**Locating the biaxial strain in the (110) plane at which TaCo3 (Cu3Au type) attains a target density**

Objective: the biaxial strain in the (110) plane at which TaCo3 (Cu3Au type) has a density of 12.00 g/cm³, to within 0.02 g/cm³. Method: EAM as implemented in LAMMPS. Calculations are available only at the following settings: -0.75, 0, +0.75 and +1.5 %.

An initial run at 0 % gives 12.04 g/cm³.

It is known that stretching a crystal usually lowers its density. As the value so far is too high, the search moves to +1.5 %, which gives 11.84 g/cm³.

The target lies between the results at 0 % and +1.5 %. The intermediate setting +0.75 % gives 11.94 g/cm³.

The search ends without a match. Adjacent settings 0 % and +0.75 % bracket the target of 12.00 g/cm³, yet both results fall outside the tolerance. The nearest result is 12.04 g/cm³, from 0 %, and a straight line between the two reaches the target near +0.30 %.

The following table gives each run described above, in the order in which it was made.

| strain (%) | density (g/cm³) |
|---|---|
| 0 | 12.04 |
| 1.5 | 11.84 |
| 0.75 | 11.94 |